**The biaxial strain in the (001) plane at which YScSi2O7 (C2) reaches a given band gap**

We seek the biaxial strain in the (001) plane at which YScSi2O7 (C2) has a band gap of 4.93 eV, to within 0.02 eV, and determine it with r2SCAN+D3(BJ)-ATM calculations in the unnamed code. All crystal structures were first relaxed with a different method, namely r2SCAN, and then used in these calculations. We are restricted to the settings 0, +1.2, +2.4 and +3.6 %, since these are the only ones for which calculations can be run.

At 0 %, the starting point, the result is 5.29 eV.

A value that is too high at the very edge of the range leaves only one side to search. Of the settings on that side, +2.4 % comes next. It gives 5.08 eV.

A straight line through the last two points meets the target at about +4.1 %. The nearest available setting, +3.6 %, yields 4.94 eV.

That is within the tolerance, and the search stops here.